### Adjustment of biaxial strain in the (001) plane to reach a prescribed in-plane stress for CaMgHfGe2 (Cmmm)

For CaMgHfGe2 (Cmmm), the biaxial strain in the (001) plane giving an in-plane stress of −1.539 GPa within 0.300 GPa is located with PBE calculations in VASP. Only -2, -1, +1 and +2 % are supported as settings for new runs.

The calculation at +1 % yields 1.316 GPa. It is known that more stretching needs more tensile stress. With the current value too high, −2 % was therefore chosen next, and −3.063 GPa was obtained. The linear estimate based on the last two runs is −1.0 %. Taking the nearest available setting, −1 %, yields −1.475 GPa. The target of −1.539 GPa is thus met within the tolerance, and the search is concluded after three runs.